Among 12 films that contain tungsten, which has a density of states near the Fermi level of 0.552 states/eV per atom? We accept a deviation of 0.020 states/eV per atom. The density of states near the Fermi level comes from r2SCAN calculations in the unnamed code, one candidate at a time. The table below shows the mean nearest-neighbour distance of each candidate, as found in earlier calculations.

```
candidate	crystal structure	film	mean nearest-neighbour distance (Å)
Ta5W7Mo2(100)	–	11 Å, Mo at the surface	2.6819
YWO4(010)	Cmmm	13.8 Å	1.9976
NbWCN(11-20)	P3m1	5.8 Å	2.0839
WMo8(101)	I4/mmm	8.9 Å	2.6137
WC(11-20)	–	9 Å, C at the surface	1.9895
VW3Si6Ge2(100)	C2/m	11.8 Å	2.5445
WN(11-20)	WC type	8.5 Å	2.1283
WMo(010)	Pmm2	20.0 Å	2.7029
WO2(100)	rutile	7.5 Å	1.9341
W4Mo(0001)	R-3m	13.6 Å	2.6377
W2SiC(11-20)	P-6m2	5.9 Å	2.1689
WMoN(110)	P2/m	7.4 Å	2.0961
```

A guide for films that contain tungsten: when the mean nearest-neighbour distance is larger, the density of states near the Fermi level is mostly higher. Earlier results show this. Starting with WMo(010), we obtain 0.597 states/eV per atom. The result exceeds the target, so a smaller mean nearest-neighbour distance is needed. W4Mo(0001) has 2.6377 Å and gives 0.538 states/eV per atom. So this crystal is the one. The search took two runs.